## Picking a crystal from crystals that contain lead by its volume per atom

Calculations with PET-OMat-S in UPET, one candidate at a time, are used to find which of 12 crystals that contain lead has a volume per atom of 26.6 Å³, allowing 0.8 Å³. The table below lists the mean atomic mass of each candidate, which is already known.

| candidate | mean atomic mass (u) |
|---|---|
| Si2GePb5 (Cm) | 146 |
| Pb4Se3S (P-6m2) | 137 |
| Au2Pb (cubic Laves) | 200 |
| ZrTiPb2O6 (P4mm) | 65 |
| Li2La2Si2Pb (Cmc2_1) | 79 |
| MgPb (Pmma) | 116 |
| Li2GePbS4 (C2/m) | 53 |
| CdPb4Te5 (C2/m) | 158 |
| LiTiPbH6 (P4_2/mmc) | 30 |
| Li7Pb2 (Cmmm) | 51 |
| AlPbAsSe (P4/mmm) | 97 |
| ZrCu2PbTe4 (Pm) | 117 |

Past results for crystals that contain lead suggest that a higher mean atomic mass mostly comes with a larger volume per atom. The search leans on that tendency when picking candidates.

1. First in line is Li2GePbS4, with a calculated volume per atom of 20.9 Å³.
2. That is too low, so the next candidate should have a higher mean atomic mass: AlPbAsSe, with 97 u. It gives 24.5 Å³.
3. A linear estimate places the target at a mean atomic mass of around 123 u, so the next candidate is ZrCu2PbTe4, whose mean atomic mass is 117 u. It gives 28.0 Å³.
4. Joining the last two results with a straight line points to a mean atomic mass of about 109 u. Among those still untried, MgPb (116 u) is nearest, and its result is 26.5 Å³.

With that, the target of 26.6 Å³ is met within the tolerance, and the search has found its crystal after four runs.